For K2GeF6 (P-3m1), we look for the strain along [0001] under uniaxial stress giving a transverse strain of 0.09 %, accepting results within 0.02 %. The calculations use PBEsol in VASP. The permitted settings are fixed at -1, -0.5, +0.5 and +1 %, and no other values can be requested.

A first calculation at +0.5 % returns -0.08 %. Because a crystal that is stretched in one direction usually shrinks across it and the current value is too low, the workflow selects -1 % as the next setting. It returns 0.18 %.

The last two runs, joined by a straight line, point to about -0.48 %. Running at the nearest available setting, -0.5 %, gives 0.09 %. This lies within the tolerance, so the search ends.